Which of the crystals that contain sulfur has the wanted Debye temperature

One candidate at a time, r2SCAN calculations in the unnamed code give the Debye temperature of 17 crystals that contain sulfur, until one reaches 174.3 K within 20.0 K. The candidates and their volumes per atom, as found in earlier calculations, are these:

| candidate | structure | volume per atom (Å³) |
|---|---|---|
| SrMnSO6 | P312 | 11.68 |
| ZnCu2GeS4 | I-42m | 18.52 |
| Ge3SeS2 | P-3m1 | 20.46 |
| In2Cu2Te3S | C2 | 27.80 |
| BaS | rock salt | 33.15 |
| Hg4SeS3 | P3m1 | 26.90 |
| Li2Ag2SO | Immm | 17.14 |
| Hg3SeS2 | Imm2 | 27.16 |
| MgCdS2 | P-4m2 | 23.98 |
| SrCaS2 | P4/mmm | 25.46 |
| Mg2Zn2SeS3 | P3m1 | 21.91 |
| Hg2TeS | P-4m2 | 30.58 |
| FeS2 | Pnnm | 13.48 |
| TiZnCu2Se2S2 | Fmm2 | 20.31 |
| AgGaS2 | P3m1 | 18.88 |
| K2NaSbS4 | I-42m | 26.87 |
| Ca3GeS | Imma | 28.43 |

For crystals that contain sulfur, previous calculations show a trend: as the volume per atom rises, the Debye temperature mostly falls. A larger volume per atom therefore suggests a lower Debye temperature.

The calculation for Hg4SeS3, the first candidate, gives 153.2 K. Too low. The next candidate should have a smaller volume per atom, so we take SrCaS2 (25.46 Å³). Its result is 392.3 K. The last two results, joined by a straight line, reach the target at a volume per atom of about 26.77 Å³. Next comes K2NaSbS4, the closest left at 26.87 Å³, which gives 184.1 K. Its value matches the target of 174.3 K within the tolerance, so this is the crystal the search looked for.